# Search over the strain along [110] under uniaxial stress for a desired band gap of Ba2ZrTiO6 (P4/mmm)

Which strain along [110] under uniaxial stress gives Ba2ZrTiO6 (P4/mmm) a band gap of 3.94 eV, within 0.01 eV? To find out, we ran PBE0 calculations in VASP at several settings. The geometries were taken from an earlier relaxation with r2SCAN. We were able to run the calculations at -1.5, 0, +1.5 and +3 %, and at no other settings.

The first run, at 0 %, gives 4.01 eV. Because the value lies above the target and the direction is not yet known, we add a run at +1.5 %. It yields 3.96 eV. The change was in the right direction but too small, so we go on to +3 % and obtain 3.90 eV. No setting among those available is within the tolerance. The results for the neighbouring settings +1.5 % and +3 % enclose the target of 3.94 eV, and the nearer one is +1.5 % with 3.96 eV. If the result varies linearly between them, the target corresponds to about +2.0 %.